Task: determine the biaxial strain in the (0001) plane for which the strain normal to the plane of IrPbAsP (P3m1) equals -0.6 % to within 0.1 %, using r2SCAN calculations in VASP. Calculations can only be run at the following settings: -2, -1, +1 and +2 %.

A first calculation at +2 % yields -1.4 %.

So far the result is too low, and a crystal that is stretched in a plane usually gets thinner across it. This points to +1 %, where we obtain -0.6 %. That lies within the tolerance, and the search is complete after two runs.